There are 11 crystals that contain strontium to choose from, and the one wanted has an elastic constant C44 of 142 GPa, to within 4 GPa. Its elastic constant C44 is found by calculations with PET-MAD-S 1.6 in UPET 0.3.1, done for one candidate after another.

The table below lists the volume per atom of each candidate, taken from earlier calculations.

| candidate | volume per atom (Å³) |
|---|---|
| Sr2VGaO6 (P4/mmm) | 11.5 |
| Sr2VInO6 (P4/mmm) | 12.8 |
| SrZnNF (P4/nmm) | 14.2 |
| BaSrCl2F2 (R-3m) | 25.6 |
| Sr2PH (P4/mmm) | 25.0 |
| BaSrMg4P4 (P-3m1) | 24.2 |
| Sr3GeSe4 (Pm-3m) | 29.1 |
| Na2SrPbS4 (I-42m) | 26.1 |
| Sr2VAlO6 (P4/mmm) | 11.0 |
| SrHgF3 (R3c) | 19.0 |
| BaSrHf2Pt4Bi4 (R3m) | 27.0 |

Among crystals that contain strontium, the elastic constant C44 has mostly been found to decrease as the volume per atom becomes larger in earlier results, so this helped decide which candidate to try next. The first calculation is for Sr3GeSe4 and gives 22 GPa. The value is too low. The next choice is therefore Sr2VAlO6, which has a smaller volume per atom of 11.0 Å³, and its result is 142 GPa. This matches the target of 142 GPa within the tolerance, so the search among the crystals ends here.